For SiC (P6_3mc), we searched for the biaxial strain in the (0001) plane that brings the effective hole mass to 0.714 mₑ, allowing a deviation of 0.010 mₑ, using PBE as implemented in VASP. Runs are available at -1, 0, +1 and +2 % and at no other settings.

A first run at 0 % returns 0.615 mₑ.

Since the result is too low and one run alone does not show the direction, a second run followed at −1 %. It yields 0.714 mₑ. This is within the tolerance of the target value, so the search ends here after two runs.